### Screening crystals that contain mercury for a target Debye temperature

The question is which of 9 crystals that contain mercury has a Debye temperature of 202 K, within 3 K. We calculate the Debye temperature with SevenNet-l3i5 in SevenNet, one candidate at a time.

We start from the volume per atom of each candidate, which earlier calculations provide:

| candidate | structure | volume per atom (Å³) |
|---|---|---|
| ZnHgO2 | P3m1 | 15.186 |
| MgHgS2 | R3m | 25.073 |
| Cd3HgTeS3 | Cm | 28.732 |
| ZnHgS2 | P3m1 | 23.517 |
| ZnHgSe2 | P3m1 | 27.147 |
| Hg6Se5S | R3 | 30.238 |
| Mg2Hg2SeS3 | P3m1 | 25.990 |
| GaCuHg2S4 | Ama2 | 22.768 |
| Hg3TeSe2 | Imm2 | 32.861 |

Within crystals that contain mercury, earlier results link a larger volume per atom to a lower Debye temperature in most cases. This relation shapes the choice of candidates.

The first candidate is Hg6Se5S, and its Debye temperature comes out as 135 K. The target lies higher, so we went to a crystal with a smaller volume per atom: GaCuHg2S4, at 22.768 Å³, which gives 214 K. A straight line through the last two results puts the target at a volume per atom of about 23.903 Å³. Of the remaining candidates, ZnHgS2 (23.517 Å³) comes nearest, and it gives 210 K. Since the value is too high, we picked MgHgS2, which has a larger volume per atom of 25.073 Å³. The result is 204 K. This time the result is within the tolerance: MgHgS2 has 204 K, found after four runs.